The search looks among 12 crystals that contain palladium for one with a maximum instantaneous d-shell moment of 0.89 μB, within 0.04 μB. Each candidate is calculated in turn with PBEsol+DMFT in w2dynamics. Structure relaxation was done earlier, with r2SCAN. The calculations assume a paramagnet at 600 K.

Earlier calculations provide the maximum lasting d-shell moment of all candidates. They are collected in the table below.

| candidate | structure | max. lasting moment of a d shell (μB) |
|---|---|---|
| PdPt3Si4 | Pm | 0.011 |
| TaPd | CsCl type | 0.030 |
| PdPt3Se8 | R-3 | 0.065 |
| Ta2PdO6 | P-42_1m | 1.645 |
| SrPd2Ge2 | I4/mmm | 0.000 |
| ScInPdPt | F-43m | 0.000 |
| Co3CuPd4O8 | R-3m | 1.756 |
| TaPd2 | I4/mmm | 0.015 |
| PdSi | Pnma | 0.018 |
| PdPt | R-3m | 0.096 |
| InAu2Pd | P4/mmm | 0.013 |
| Zn2PdPtO4 | R-3m | 0.065 |

Among crystals that contain palladium, a larger maximum lasting d-shell moment mostly goes with a larger maximum instantaneous d-shell moment, according to earlier results. The search made use of this. The first calculation, for ScInPdPt, gives 0.70 μB. The result is below the target. So the next candidate has a larger maximum lasting d-shell moment: PdPt3Se8, at 0.065 μB. It gives 0.88 μB. This crystal is therefore the one sought.